The task is to find the pressure at which Ba2NbBiO6 (P4/mmm) has a volume per atom of 15.26 Å³, within 0.05 Å³. Calculations with r2SCAN, run in the unnamed plane-wave code, provide the answer. The available runs cover 0, 2.5, 5, 7.5 and 10 GPa and nothing in between.

At 7.5 GPa, the first calculation yields 15.00 Å³. The value so far is too low. Since pressure lowers the volume per atom, the next setting to try is 2.5 GPa, which gives 15.52 Å³.

A linear estimate based on the last two runs lands at about 5.0 GPa, so the next run uses 5 GPa, the nearest available setting. It gives 15.25 Å³. This lies close enough to the target to end the search.